Which of 11 crystals that contain selenium has a minimum direct gap of 4.63 eV, within 0.10 eV? We calculate the minimum direct gap for one candidate at a time, using r2SCAN in VASP. The atomic positions and cell shapes had already been relaxed with PBEsol. The present calculations start from those structures. The table below gives the mean atomic mass of each candidate, which is known in advance.

| candidate | mean atomic mass (u) |
|---|---|
| Rb2CdSe2O6 (R-3m) | 49 |
| Bi3SbTe3Se3 (Cm) | 137 |
| Mg2ZnCd4Se7 (R3m) | 80 |
| LiLaW2Se8 (I-4) | 95 |
| Cd2SeSO6 (Pm) | 43 |
| Cd5PbSe3S3 (Cm) | 92 |
| Cs2TiAg2Se4 (P4_2/mcm) | 94 |
| Bi2Sb2Te5Se (Cm) | 138 |
| Ge2TeSe (R3m) | 88 |
| AlGaIn2Se6 (Cm) | 80 |
| Zn4SeS3 (P3m1) | 55 |

For crystals that contain selenium, earlier results suggest a pattern. Where the mean atomic mass is higher, the minimum direct gap is mostly smaller. We let this guide the search.

We start the search with Cs2TiAg2Se4 and obtain 1.85 eV.

The value is below the target. We therefore choose Rb2CdSe2O6, which has a lower mean atomic mass of 49 u, and obtain 4.70 eV.

The result lies within the tolerance, so we have found the crystal we wanted after two runs.